At which biaxial strain in the (110) plane does the density of BaTiO3 (P4mm) equal 6.26 g/cm³, within 0.02 g/cm³? PBEsol calculations in GPAW 26.7.0 are used to answer this. Runs are available at -2, -1, 0, +1 and +2 % and at no intermediate or further settings.

A first run at 0 % results in 6.07 g/cm³.

So far the result is too low. From physics, stretching a crystal usually lowers its density. Accordingly, −2 % was run next, and it gave 6.25 g/cm³. The result is within the tolerance, which ends the search. In total, two runs were needed.